We set out to find which biaxial strain in the (001) plane gives Al4Bi2O9 (Pbam) a mean nearest-neighbour distance of 1.8756 Å, within 0.0008 Å, by calculating with PBE in CP2K 2026.2. Any answer has to come from a short list, since runs are available at -2, -1, 0, +1 and +2 % and nowhere in between.

The opening run is made at −2 % and returns 1.8669 Å. So far the value is too low. Since stretching a crystal usually moves its atoms apart, the next setting to try is 0 %, which gives 1.8761 Å. This falls within the tolerance of the target, and the search ends after two runs.